We want to find the biaxial strain in the (11-20) plane at which HfWC2 (R-3m) has a density of 14.4 g/cm³, to within 0.1 g/cm³, using PBE calculations in VASP. Calculations are available only at the following settings: -1.2, 0, +1.2 and +2.4 %.

The search opens with a run at 0 %, which gives 14.1 g/cm³. The value so far is too low. Since stretching a crystal usually lowers its density, the next setting to try is −1.2 %, which gives 14.4 g/cm³. The result lies within the tolerance of the target value, so no further runs are needed.